### Finding the right uniaxial strain along x for a chosen energy above the undeformed crystal in ZnGeP2 (chalcopyrite)

At what uniaxial strain along x does the energy above the undeformed crystal of ZnGeP2 (chalcopyrite) reach 4.1 meV/atom, to within 0.3 meV/atom? Calculations with LDA in the unnamed code answer the question. Only certain settings are open to the calculations here, namely +0.75, +1.5, +2.25 and +3 %.

Starting at +0.75 %, we obtain 0.5 meV/atom.
At this point the value is too low. It is well established that the energy rises as the crystal is deformed further, so +1.5 % is the sensible next step. It gives 1.9 meV/atom.
The last step went the right way but not far enough, so the next run is at +3 %, further on. It gives 7.3 meV/atom.
The target lies between the results at +1.5 % and +3 %, so the next run is at +2.25 %, between the two. It gives 4.1 meV/atom.
The result is within the tolerance, so the search finishes after four runs.